Which of 8 crystals of four elements has a band gap of 0.33 eV, within 0.07 eV? We calculated the band gap for one candidate at a time with PBE in SIESTA. Relaxation of the structures had been done with r2SCAN ahead of these runs.

The mean atomic mass is already known for each candidate:

```
candidate,structure,mean atomic mass (u)
Ba2HfPbO6,P4/mmm,75.63
Ba2TiPbO6,P4/mmm,62.57
Ba2ZrPbO6,P4/mmm,66.91
Ba2SrTi3O9,P4/mmm,43.32
Hf2Ti3NbC6,C2/m,55.46
Ti2SnPbO6,P4/mmm,51.76
Ca2MgWO6,Fm-3m,38.43
WMoSi3Ge,P4mm,72.78
```

Going by earlier results for crystals of four elements, candidates with a higher mean atomic mass should mostly have a smaller band gap, so the choice is made on that basis.

The search starts with Ba2SrTi3O9, giving 1.77 eV.

Above the target, hence a higher mean atomic mass: Ba2TiPbO6, with 62.57 u, gives 0.64 eV.

The last two results, taken on a straight line, point to a mean atomic mass near 67.85 u. Next is Ba2ZrPbO6, closest at 66.91 u. It gives 0.36 eV.

This meets the target of 0.33 eV, so it is the crystal in question.